The aim of this part of the work was to locate the biaxial strain in the (0001) plane for which the band gap of BaZrB2O6 (R-3) equals 4.610 eV within a tolerance of 0.040 eV. The calculations were carried out with optB88-vdW in VASP. The structures entering the calculations were taken from an earlier relaxation with PBEsol. Since runs are possible only at -2, -1, 0, +1 and +2 %, the answer is restricted to these values.

The first calculation, at -2 %, gives 4.795 eV. With the first run at the edge of the range giving too high a value, the search could continue in one direction only, and the run at 0 % then gave 4.429 eV. From a linear estimate through the previous two runs, the target should lie at about -1.0 %. The closest setting that can be used is -1 %, and it gives 4.623 eV. This is close enough to the target of 4.610 eV to fall within the tolerance, which ended the search.

The table below lists all of the runs described above in the order in which they were performed.

```
strain (%)  band gap (eV)
-2                  4.795
0                   4.429
-1                  4.623
```